Target for this search: a density of 5.222 g/cm³ for Ge (diamond), within 0.010 g/cm³, set by choosing the biaxial strain in the (001) plane. The runs are done with Tersoff in LAMMPS. At present, the calculations can be carried out at -1.5, -0.75, 0, +0.75 and +1.5 % only.

A first run at 0 % comes out at 5.330 g/cm³. Our value at this stage is too high, and stretching a crystal usually lowers its density. The next setting is therefore +0.75 %, with a result of 5.277 g/cm³. A straight line through the last two runs reaches the target at about +1.53 %. The nearest available setting is +1.5 %, which gives 5.224 g/cm³. That is close enough to 5.222 g/cm³, and the search stops after three runs.